**Finding the biaxial strain in the (0001) plane that gives Mg2GeO4 (P-3m1) the wanted density**

We looked for the biaxial strain in the (0001) plane at which the density of Mg2GeO4 (P-3m1) comes to 3.784 g/cm³, give or take 0.006 g/cm³. All runs were done with PBE in CP2K. We only have calculations at -1, -0.5, 0, +0.5 and +1 %, so those are the settings to choose from.

The search begins at −1 %, with a result of 3.832 g/cm³. So far the result is too high. We know that stretching a crystal usually lowers its density, so the search moves to −0.5 %. That run gives 3.800 g/cm³. The direction was right, the distance not yet. The next run, at +0.5 %, gives 3.737 g/cm³. The target lies between the results at −0.5 % and +0.5 %, so the next run is at 0 %, in between. It gives 3.769 g/cm³. No setting hits the target of 3.784 g/cm³. The results for −0.5 % and 0 %, which are neighbours, lie on either side of it, but neither is within the tolerance. The closer of the two is 0 %, with 3.769 g/cm³. A straight line between the two results reaches the target at about −0.24 %.